Using PBE+U in VASP 6.6.1, we calculate the net spin moment per atom of 9 crystals that contain sulfur one after another until one reaches 1.394 μB within 0.060 μB. The following table gives the volume per atom of each candidate as obtained in earlier calculations.

```
candidate           volume per atom (Å³)
NiSO3 (Pnma)                        10.8
EuPt2S3 (P4_12_12)                  23.5
RbGdSiS4 (P2_1)                     27.0
EuHfSe2S (Pnma)                     25.3
MnSO4 (Cmcm)                        12.7
MnSO3F (P2_1/c)                     14.6
NaMn2InS4 (I-42m)                   25.1
Eu3Hf2S7 (Cccm)                     25.2
Ni2S3O9 (P6_3/m)                    14.3
```

The choice follows a trend from earlier results for crystals that contain sulfur: those with a larger volume per atom mostly show a larger net spin moment per atom. Starting with MnSO4, we find a net spin moment per atom of 0.000 μB. To bring the value up, we select EuHfSe2S, whose volume per atom of 25.3 Å³ is larger, and obtain 1.400 μB. This crystal therefore matches the target of 1.394 μB, and the search stops after two runs.